Target effective hole mass among crystals of space group C2/c

The question here is which of the 14 crystals of space group C2/c comes to an effective hole mass of 0.474 mₑ, to within 0.060 mₑ. Calculations are done one candidate at a time, with PBEsol in VASP 6.6.1.

Previous calculations supply the minimum direct gap of each candidate, shown in the table that follows.

\begin{tabular}{lr}
\hline
candidate & minimum direct gap (eV) \\
\hline
Sc2AlN3 & 1.47 \\
MgGeO3 & 2.73 \\
CaMgSi2O6 & 5.04 \\
V2O5 & 1.40 \\
HfSiO4 & 4.33 \\
LaScO3 & 4.00 \\
CeHfO4 & 1.95 \\
Hf2N2O & 2.03 \\
NaCdBO3 & 2.02 \\
Sc3InN4 & 1.06 \\
SiGeO4 & 4.12 \\
AlInS2 & 0.80 \\
KSbO2 & 1.82 \\
Ag2GeO2 & 1.39 \\
\hline
\end{tabular}

For crystals of space group C2/c, earlier results link a larger minimum direct gap to a larger effective hole mass in most cases, so candidates were chosen with this in mind. LaScO3 is calculated first and gives 0.853 mₑ. As the result exceeds the target, the next candidate has a smaller minimum direct gap. MgGeO3 (2.73 eV) yields 2.027 mₑ. Against expectation, MgGeO3 took the result away from the target. Clearly more than minimum direct gap is involved. The search proceeds with the remaining candidates. With the result too high, the next choice is Sc3InN4, which has a smaller minimum direct gap (1.06 eV). The calculation gives 0.567 mₑ. On a linear estimate the target corresponds to a minimum direct gap of about 0.95 eV. Among those left, AlInS2 lies closest with 0.80 eV. Its result is 0.502 mₑ. That matches 0.474 mₑ closely enough, so the search stops after four runs.